At what share of B replaced by In does the lattice parameter a of BN (zinc blende) reach 4.8526 Å, within 0.0700 Å? We answer this with PET-OMAD-S calculations in UPET. Only 0, 25, 75 and 100 % can be used as settings for the runs.

A first calculation at 100 % yields 4.9908 Å.
Starting from an extreme setting gave a value above the target. That leaves only the settings on one side, and 75 % comes next, at 4.6305 Å.
Neither 75 % nor 100 % gets within the tolerance of the target, although 4.8526 Å lies between their results and the two settings are neighbours. The nearer is 100 %, giving 4.9908 Å. Interpolating linearly gives about 90 %.